The search is for a crystal among 10 films with (001) faces that contain boron whose work function is 5.278 eV, within 0.050 eV. Candidates are calculated one at a time with PBEsol in GPAW.

Previous calculations provide the mean nearest-neighbour distance for all candidates.

| candidate | crystal structure | film | mean nearest-neighbour distance (Å) |
|---|---|---|---|
| CoWB(001) | Pnma | 13.1 Å | 2.1467 |
| CoB(001) | Pnma | 7.8 Å | 1.9079 |
| Ta3W2B5(001) | – | 8 Å, W at the surface | 2.0539 |
| Ni3B2C(001) | – | 9 Å, C at the surface | 1.8789 |
| Ta3Mo2B5(001) | – | 8 Å, Mo at the surface | 2.0460 |
| FeB(001) | Pnma | 7.9 Å | 1.9095 |
| Ta3Nb2B5(001) | – | 8 Å, Nb at the surface | 2.0589 |
| YB12(001) | Fm-3m | 7.5 Å | 1.7495 |
| AlNi3B2(001) | – | 9 Å, Al at the surface | 2.0158 |
| Cr2MoB3(001) | – | 9 Å, Mo at the surface | 1.9570 |

Previous results for films with (001) faces that contain boron show mean nearest-neighbour distance and work function mostly moving in opposite directions, those with a larger mean nearest-neighbour distance having a smaller work function. This guides the selection.

1. The calculation for the first candidate, AlNi3B2(001), yields 4.091 eV.
2. Since the value is too low, YB12(001) is chosen next for its smaller mean nearest-neighbour distance of 1.7495 Å. It yields 5.264 eV.

The result agrees with 5.278 eV within the tolerance, which identifies this crystal as the one sought.